**The minimum direct gap of NaCNO (R3m) as a function of the biaxial strain in the (11-20) plane**

The question is this. At which biaxial strain in the (11-20) plane does the minimum direct gap of NaCNO (R3m) reach 5.110 eV, within 0.010 eV? Calculations with r2SCAN in VASP will answer it. Only the settings -2, -1, 0, +1 and +2 % can be computed. Values between them are not available.

At 0 %, the starting point, the value is 5.182 eV. The result lies too high. A single run cannot tell us the direction. A second run at -2 % gives 5.191 eV. The value moved away from the target. We therefore turn to +1 %, on the opposite side. The result is 5.135 eV. On a linear estimate, the target lies at about +2.3 %. The nearest setting we can use is +2 %. There the value is 5.084 eV. The settings +1 % and +2 % are neighbours, and the target of 5.110 eV lies between their results. Neither result is within the tolerance. The closest is +1 %, with 5.135 eV. A straight line between the two results reaches the target at about +1.5 %.

For reference, the runs are listed below in the order in which they were made.

| strain (%) | minimum direct gap (eV) |
|---|---|
| 0 | 5.182 |
| -2 | 5.191 |
| 1 | 5.135 |
| 2 | 5.084 |